Among 14 crystals that contain cerium, a crystal with a formation energy of −1.174 eV/atom, within 0.090 eV/atom, is sought. Candidates are calculated one after the other with PBE in the unnamed plane-wave code. Below, the candidates are listed together with their mean nearest-neighbour distance, known from earlier calculations.

```
candidate     structure  mean nearest-neighbour distance (Å)
Ce2ZrZnO6         Fm-3m                                2.190
CeTeO      half-Heusler                                2.920
Ce2AlRuO6          I4/m                                2.008
CeSeO      half-Heusler                                2.739
Ce2TaPO8             Cm                                1.903
CeSiO4         I4_1/amd                                1.761
CeMgBiSb         P4/nmm                                3.139
CeGd3O4            Amm2                                2.335
Ce2SiSnO8         I-4m2                                1.890
CeIrSi3            I4mm                                2.518
CeSnO4         I4_1/amd                                2.018
SrCeO3             P3m1                                2.307
CeO2             rutile                                2.268
CeSO       half-Heusler                                2.644
```

The selection is guided by a trend seen in earlier results for crystals that contain cerium: where the mean nearest-neighbour distance is larger, the formation energy is mostly higher as well. A first calculation was made for CeSO, giving −2.160 eV/atom. To bring the result up, a candidate with a larger mean nearest-neighbour distance is needed. The next calculation is for CeMgBiSb, with a mean nearest-neighbour distance of 3.139 Å, and gives −0.585 eV/atom. According to a straight line through the last two results, a mean nearest-neighbour distance of about 2.954 Å is needed. The nearest remaining candidate, CeTeO (2.920 Å), gave −1.206 eV/atom. With this result, the crystal sought is identified, and the search is stopped.